## Tuning the volume per atom of Mg5ZnS6 (C2/m) by strain along [100] under uniaxial stress

Target: a volume per atom of 17.382 Å³ for Mg5ZnS6 (C2/m), within 0.020 Å³. Calculations with WC in SIESTA search over strain along [100] under uniaxial stress. Available settings for runs: -2, -1, 0, +1 and +2 %, and none in between.

Starting at 0 % gives 17.466 Å³. So far the result is too high, and stretching a crystal usually gives it more volume. The search therefore moves to -2 %: 17.279 Å³.

A straight line through the last two runs reaches the target at about -0.9 %. The nearest available setting, -1 %, gives 17.372 Å³. This is within tolerance of the target, 17.382 Å³, and the search ends after three runs.